**On the biaxial strain in the (001) plane required for a prescribed strain normal to the plane of Pb2SeS (P4/mmm)**

This section determines the biaxial strain in the (001) plane at which the strain normal to the plane of Pb2SeS (P4/mmm) equals 0.579 % to within 0.060 %, using SCAN calculations in GPAW 26.7.0. Within the present scheme, calculations are possible exclusively at -2.4, -1.2, +1.2 and +2.4 %.

The first run, at +2.4 %, gives -0.571 %. The current value is too low. It is known that a crystal that is stretched in a plane usually gets thinner across it. The search therefore moves to -1.2 %, which yields 0.286 %.

A straight line through the last two runs reaches the target at about -2.4 %. The nearest available setting, -2.4 %, gives 0.577 %. This value meets the target of 0.579 % within the tolerance, and no further run is needed.